Share of Ir replaced by Pt needed to reach a target density in NiIr4 (R-3m)

We look for the share of Ir replaced by Pt at which the density of NiIr4 (R-3m) equals 19.22 g/cm³, allowing a tolerance of 0.03 g/cm³. The answer comes from calculations with SevenNet-l3i5 in SevenNet. For this question, results exist at 0, 37.5, 50, 87.5 and 100 % only.

We begin at 87.5 %, where the calculation gives 18.87 g/cm³.

The value falls short of the target, but from one run the direction cannot be known. A second run at 100 % gives 18.85 g/cm³.

Since the last step led away from the target, we try the other side, at 50 %, where the value is 19.20 g/cm³.

Since this lies within the tolerance, the search is finished.

Each run mentioned above appears in the table below, listed in the order of execution.

<table>
<tr><th>share replaced (%)</th><th>density (g/cm³)</th></tr>
<tr><td>87.5</td><td>18.87</td></tr>
<tr><td>100</td><td>18.85</td></tr>
<tr><td>50</td><td>19.20</td></tr>
</table>